This entry searches for the biaxial strain in its plane at which SnSe (single layer) has a band gap of 0.745 eV, within 0.006 eV. All runs use PBE in VASP 6.6.1. Runs are available only at -0.75, 0, +0.75 and +1.5 %.

At +0.75 %, the first run gives 0.830 eV.

This is above the target. To find the direction, a second run is made at 0 %. It gives 0.786 eV.

A linear estimate from the last two runs puts the target at about -0.70 %. The next run is at -0.75 %, the nearest setting. Result: 0.743 eV.

That is close enough to 0.745 eV. Search done after three runs.